# Finding the strain along [001] under uniaxial stress at which SnO (Pmn2_1) has the density we want

Which strain along [001] under uniaxial stress brings the density of SnO (Pmn2_1) to 6.01 g/cm³? We accept anything within 0.01 g/cm³. To find out, we run PBE+D3(BJ) in the unnamed plane-wave code. Nothing between the listed points is computed. The available settings are -2, -1, 0, +1 and +2 %.

Start with 0 %. The value comes out at 5.98 g/cm³. The value came out too low. What we know is that stretching a crystal usually lowers its density. So -2 % is the sensible next step. It gives 6.04 g/cm³. A linear estimate from the last two points puts the target near -1.0 %. We run at -1 %, the closest available setting. That gives 6.01 g/cm³. This is close enough to 6.01 g/cm³. We are done, after three runs.